This search seeks the biaxial strain in the (111) plane for which LaZn (CsCl type) has a density of 6.66 g/cm³, with a tolerance of 0.01 g/cm³. Each run is a PBE calculation performed in VASP. Calculations are available only at the following settings: -3, -2, -1 and 0 %.

A first calculation is made at 0 % and returns 6.37 g/cm³. So far the value is too low. It is known that stretching a crystal usually lowers its density. The search therefore moves to -1 %, and the result is 6.47 g/cm³. A linear estimate from the last two runs places the target near -2.9 %. The closest setting available is -3 %, which yields 6.65 g/cm³. With this result inside the tolerance, the search is complete after three runs.